The aim is to find the biaxial strain in the (10-10) plane at which the density of TiIn3O6 (R3) reaches 6.57 g/cm³, within 0.02 g/cm³. This is determined by calculations with MACE-MPA-0 in MACE. Runs can be carried out at -2.4, -1.2, 0, +1.2 and +2.4 % and at no other settings.

Starting at 0 % gave 6.42 g/cm³.

As the result is too low and stretching a crystal usually lowers its density, the search was moved accordingly. With -2.4 %, 6.57 g/cm³ was obtained.

With this result inside the tolerance, the search was concluded after two runs.